The task was to find the pressure at which the volume per atom of SrTiN2 (P4/nmm) reached 13.39 Å³, within 0.09 Å³. This was determined with MACE-MPA-0+D3(BJ) calculations in MACE. The available runs covered 0, 5, 10, 15 and 20 GPa, and nothing in between or beyond.

The starting point was 20 GPa. The result was 12.68 Å³. The last result was too low. The next setting, 15 GPa, was chosen on the side indicated by the fact that pressure lowers the volume per atom. It gave 13.01 Å³. A straight line through the last two runs reached the target at about 9.2 GPa. The nearest available setting was 10 GPa, which gave 13.41 Å³. The result met the target of 13.39 Å³ within the tolerance, so no further runs were made.